Reaching a target volume per atom in PdPtSiGe (P2_1/m) by varying the biaxial strain in the (100) plane

We want the biaxial strain in the (100) plane at which PdPtSiGe (P2_1/m) has a volume per atom of 15.568 Å³. A deviation of up to 0.010 Å³ is acceptable. The calculations use PBEsol in VASP 6.6.1. Runs are available only at -1, -0.5, 0, +0.5 and +1 %.

At 0 %, the first run yields 15.402 Å³. At this point the value is too low. A known fact helps here: stretching a crystal usually gives it more volume. It points the search toward +0.5 %. The value for +0.5 % is 15.480 Å³. A linear estimate from the last two runs points to about +1.06 %. The closest setting we can use is +1 %. The result there is 15.562 Å³. With 15.562 Å³ at +1 %, the target of 15.568 Å³ is met. The search ends after three runs.